**Screening films that contain titanium for a given density of states near the Fermi level**

The goal is a crystal with a density of states near the Fermi level of 0.497 states/eV per atom. A deviation of up to 0.050 states/eV per atom is accepted. There are 14 films that contain titanium to choose from. We calculate them one by one with PBE in VASP.

The table below gives the mean nearest-neighbour distance of every candidate. These values come from earlier calculations.

| candidate | crystal structure | film | mean nearest-neighbour distance (Å) |
|---|---|---|---|
| TiAlCoNi(110) | P4mm | 4.2 Å | 2.4194 |
| TiTaSi4(110) | F222 | 6.3 Å | 2.4543 |
| TiAlAs(010) | Fdd2 | 6.7 Å | 2.6173 |
| Ti5Al9Ag6(100) | – | 10 Å, Ag at the surface | 2.7273 |
| TiTaS2(100) | Imm2 | 6.6 Å | 2.4324 |
| TiPdGe(10-10) | P-62m | 3.8 Å | 2.5733 |
| HfTi3(110) | Pmmm | 4.9 Å | 2.6569 |
| TiNb2CN2(10-10) | P-3m1 | 8.1 Å | 2.0433 |
| Ti2Sb(001) | I4/mmm | 7.4 Å | 2.7732 |
| Ti2Cd(110) | I4/mmm | 8.1 Å | 2.8006 |
| TiTa(110) | CsCl type | 11.6 Å | 2.7384 |
| TiN(001) | rock salt | 4.3 Å | 2.0509 |
| Ti3S2O(10-10) | – | 8 Å, O at the surface | 2.2981 |
| Ti2NbN3(010) | Immm | 8.6 Å | 2.0882 |

The choice follows a trend seen in earlier results for films that contain titanium. Those with a larger mean nearest-neighbour distance mostly have a higher density of states near the Fermi level.

1. The first candidate is Ti2Cd(110). Its density of states near the Fermi level comes out at 1.397 states/eV per atom.
2. The result is too high. We turn to a smaller mean nearest-neighbour distance and choose Ti3S2O(10-10) (2.2981 Å). It yields 1.042 states/eV per atom.
3. The value exceeds the target. A smaller mean nearest-neighbour distance is called for. TiNb2CN2(10-10) has 2.0433 Å and gives 0.527 states/eV per atom.

This crystal meets the target of 0.497 states/eV per atom. No more candidates need testing.